At what biaxial strain in the (010) plane does the volume per atom of CaMgH4 (P2_1/m) reach 10.51 Å³, within 0.02 Å³? Calculations with PBE in VASP answer this. Runs are available only at -2.25, -1.5, -0.75 and 0 %.

The search starts at 0 %. The result there is 10.73 Å³. So far the result is too high. Since stretching a crystal usually gives it more volume, the search moves to −0.75 %. The value there is 10.61 Å³. By a straight line through the last two results, the target lies at about −1.37 %. −1.5 % is the nearest setting that can be used. It gives 10.50 Å³. That is within the allowed distance from 10.51 Å³. The search is complete.